# Search for a target maximum zone-centre phonon frequency without LO shift among crystals that contain gallium

Among 12 crystals that contain gallium, a crystal with a maximum zone-centre phonon frequency without LO shift of 377.9 cm⁻¹, within 10.0 cm⁻¹, is sought. Candidates are calculated one after another with PBEsol, using the unnamed code. For each candidate, the bulk modulus has already been calculated. The values are as follows.

```json
[
  {"candidate": "Ga3SbAsP", "structure": "Cm", "bulk modulus (GPa)": 66.7},
  {"candidate": "GaIn2As3", "structure": "P3m1", "bulk modulus (GPa)": 58.6},
  {"candidate": "BaAlGa", "structure": "P-6m2", "bulk modulus (GPa)": 39.8},
  {"candidate": "Zn2GaIn3O8", "structure": "R-3m", "bulk modulus (GPa)": 155.2},
  {"candidate": "Ga3InN4", "structure": "I4/mmm", "bulk modulus (GPa)": 211.2},
  {"candidate": "GaAg6Sb", "structure": "Pmm2", "bulk modulus (GPa)": 102.9},
  {"candidate": "Al5Ga3As4N4", "structure": "Cm", "bulk modulus (GPa)": 96.3},
  {"candidate": "Ti2GaCu", "structure": "P4/mmm", "bulk modulus (GPa)": 136.6},
  {"candidate": "LiGaSeS", "structure": "I2_12_12_1", "bulk modulus (GPa)": 42.4},
  {"candidate": "AlGa4P5", "structure": "R3m", "bulk modulus (GPa)": 85.4},
  {"candidate": "GaAlAs2", "structure": "P-4m2", "bulk modulus (GPa)": 70.8},
  {"candidate": "Sc4GaN5", "structure": "C2/m", "bulk modulus (GPa)": 212.5}
]
```

In earlier results for crystals that contain gallium, the maximum zone-centre phonon frequencies without LO shift and bulk moduli mostly rise together: a higher bulk modulus goes with a higher maximum zone-centre phonon frequency without LO shift. The search draws on this.

1. Beginning with Ga3SbAsP, the calculation yields a maximum zone-centre phonon frequency without LO shift of 349.5 cm⁻¹.
2. As the value is too low, a candidate with a higher bulk modulus is selected, namely GaAlAs2, with 70.8 GPa. Its result is 383.4 cm⁻¹.

This lies within the tolerance, and the crystal is accordingly the one being looked for.